**Search for the biaxial strain in the (001) plane that yields a target volume per atom in Zn5HgSe6 (Pm)**

This search addresses the biaxial strain in the (001) plane at which Zn5HgSe6 (Pm) attains a volume per atom of 25.399 Å³ (tolerance 0.050 Å³), using SevenNet 0.13.0 at the SevenNet-l3i5 level. Runs could be performed at -1, 0, +1 and +2 % only.

An initial run at 0 % yields 24.772 Å³. Because stretching a crystal usually gives it more volume and the current value was too low, +1 % was chosen for the next run, giving 25.077 Å³. A straight line through the last two runs reaches the target at about +2.1 %. The nearest available setting, +2 %, gives 25.384 Å³. With this value, the target of 25.399 Å³ is reached within the tolerance after three runs, and the search was stopped.